**The biaxial strain in the (0001) plane at which Sc2AlBiO6 (R3) reaches the wanted volume per atom**

You wanted to know what biaxial strain in the (0001) plane brings the volume per atom of Sc2AlBiO6 (R3) to 11.73 Å³, give or take 0.02 Å³. I ran PBEsol calculations in VASP to find out. I should mention that I'm limited to -2, -1, 0, +1 and +2 %, and runs at any other setting aren't possible.

A first calculation at 0 % came out at 11.47 Å³. So far the value had come out too low. As stretching a crystal usually gives it more volume, the sensible next step was +1 %, and that run gave 11.59 Å³. A straight line through the last two runs reaches the target at about +2.2 %. The nearest available setting is +2 %, which gave 11.72 Å³. This meets the target of 11.73 Å³. The answer is therefore +2 %, with 11.72 Å³, found in three runs.